# Looking among crystals of space group I-4 for one with the wanted transverse speed of sound

Among 10 crystals of space group I-4, I looked for one with a transverse speed of sound of 1.516 km/s to within 0.070 km/s. The calculations were done with PET-MAD-S 1.6 in UPET, one candidate at a time. From earlier calculations, the volume per atom of each candidate is already known. Here they are:

```
candidate    volume per atom (Å³)
GaPO4                       14.81
AlGaAg2Se4                  24.73
Na2SbPN4                    13.04
MgCu2SnTe4                  30.01
YV2InO8                     11.39
MgCu2GeTe4                  28.46
MgCu2PbTe4                  31.00
Cu2HgSnSe4                  24.74
CuAgHgSnSe4                 26.41
CaMgInAgSe4                 29.19
```

Earlier results for crystals of space group I-4 show that those with a larger volume per atom mostly have a lower transverse speed of sound, so I used that to guide the choice.

1. The first candidate was CuAgHgSnSe4, with a transverse speed of sound of 1.597 km/s.
2. The value is too high, so the next choice was MgCu2GeTe4, whose volume per atom is larger at 28.46 Å³. It came out at 1.880 km/s.
3. With MgCu2GeTe4, the result went the wrong way, which shows that the volume per atom doesn't decide everything. I continued the search. Since the result is above the target, I moved to a larger volume per atom and took MgCu2PbTe4 (31.00 Å³), which gave 1.464 km/s.

That matches the target of 1.516 km/s within the tolerance, so this is the crystal I was looking for. It took three runs to find it.